Screening crystals of two elements for a chosen minimum direct gap

Which of these 11 crystals of two elements has a minimum direct gap of 1.5 eV? We accept anything within 0.1 eV and check candidates one by one with HSEsol calculations in VASP 6.6.1. The crystal structures were relaxed beforehand with r2SCAN, and these calculations start from those structures.

The table below gives the mean atomic mass of each candidate, which we know in advance.

| candidate | structure | mean atomic mass (u) |
|---|---|---|
| SiSn | zinc blende | 73.40 |
| Mg3As2 | Pn-3m | 44.55 |
| GeC | zinc blende | 42.32 |
| GeO2 | Fd-3m | 34.88 |
| SiGe | Pmma | 50.36 |
| Sn3P4 | P-43m | 68.58 |
| TiO2 | P3_121 | 26.62 |
| FeP2 | Pnnm | 39.26 |
| Ga2O3 | R-3c | 37.49 |
| BaSe | rock salt | 108.15 |
| MgTe | NiAs type | 75.95 |

Earlier results for crystals of two elements show that those with a higher mean atomic mass mostly have a smaller minimum direct gap, and we use this to guide the choice.

1. The first candidate is SiGe, which gives 1.1 eV.
2. With the value below the target, Mg3As2 is tried next for its lower mean atomic mass of 44.55 u. The result is 1.5 eV.

That settles it: this is the crystal we were looking for, found after two runs.